## Target minimum direct gap for MoTeSe (P-6m2): a scan over biaxial strain in the (0001) plane

The aim is to find the biaxial strain in the (0001) plane at which the minimum direct gap of MoTeSe (P-6m2) reaches 1.05 eV, within 0.01 eV. Calculations with rev-vdW-DF2 in VASP 6.6.1 answer this. Calculations could be carried out at 0, +0.75, +1.5 and +2.25 % and at no other settings.

Run one is at 0 %, with a result of 1.09 eV. Since the first setting lies at one end of the range, a result that is too high leaves only one side open. The search moves to +1.5 %. This run gives 0.95 eV.

The last two runs suggest, on a straight line, a setting of about +0.43 %. The closest available choice is +0.75 %, which gives 1.02 eV. No setting meets the target of 1.05 eV. The neighbouring settings 0 % and +0.75 % give results on either side of it, but neither lies within the tolerance. The closer of the two is +0.75 %, with 1.02 eV. A straight line between the two results reaches the target at about +0.43 %.